### Setting the lattice parameter c of Si2GeC (P3m1) through the choice of pressure

Using Quantum ESPRESSO 7.5 with PBEsol, we change the pressure for Si2GeC (P3m1) until its lattice parameter c lies within 0.001 Å of 5.924 Å. You can run the calculation at 0, 2, 4 and 6 GPa, but at no other setting.

At 0 GPa, the first result is 5.942 Å.

So far the result is too high, and pressure usually shortens the lattice parameters. The search therefore moves to 4 GPa and obtains 5.933 Å.

The step was in the right direction but fell short. Continuing to 6 GPa gives 5.924 Å.

That meets the target 5.924 Å within the tolerance. Search complete after three runs.